**Choice of share of Te replaced by S for a set mean nearest-neighbour distance of YTlTe2 (R-3m)**

This entry seeks the share of Te replaced by S at which YTlTe2 (R-3m) has a mean nearest-neighbour distance of 3.14 Å. A deviation of 0.02 Å is accepted. The runs use PBEsol in Quantum ESPRESSO. Each run must use one of the settings 0, 25, 50, 75 and 100 %.

Starting at 100 % gives a value of 2.84 Å. The opening run used the extreme setting at one end. Its value lay below the target. The remaining candidates all lie on one side of it. Of these, 50 % comes next. It yields 2.92 Å.

More of the same change is needed. At 25 % the value is 2.98 Å. The last step fell short. Going on to 0 % gives 3.14 Å. This is close enough to the target. No further runs are needed.